Target: a maximum zone-centre phonon frequency without LO shift of 656.0 cm⁻¹ ± 20.0 cm⁻¹, among 11 crystals that contain barium. Each maximum zone-centre phonon frequency without LO shift is calculated individually with SevenNet-l3i5 in SevenNet 0.13.0.

The table lists the volume per atom of each candidate, taken from earlier calculations.

| candidate | volume per atom (Å³) |
|---|---|
| Ba2TiTaO6 (Fm-3m) | 13.7 |
| BaTiO3 (P4mm) | 13.5 |
| Ba3ZrHf2O9 (P4/mmm) | 15.0 |
| Ba3MgP2O (P4/mmm) | 32.7 |
| K3Ba (Fm-3m) | 72.3 |
| Ba3Zr2HfO9 (P4/mmm) | 15.2 |
| BaCaSn2O6 (Amm2) | 14.2 |
| BaTi2SnO6 (P4/mmm) | 12.8 |
| Ba2CuO2F (R-3m) | 22.7 |
| BaSr2Zr3O9 (P4/mmm) | 15.0 |
| BaTiSe3 (Amm2) | 26.6 |

Earlier results for crystals that contain barium show that those with a larger volume per atom mostly have a lower maximum zone-centre phonon frequency without LO shift. This guides the choice of the next candidate.

For K3Ba, the first candidate, the calculated maximum zone-centre phonon frequency without LO shift is 139.1 cm⁻¹. The value falls short. BaTiSe3, with a smaller volume per atom of 26.6 Å³, is tried next and gives 239.9 cm⁻¹. Too low. The next candidate, BaTi2SnO6, has a smaller volume per atom of 12.8 Å³ and gives 658.2 cm⁻¹. With this result, the sought crystal is found and the search is complete.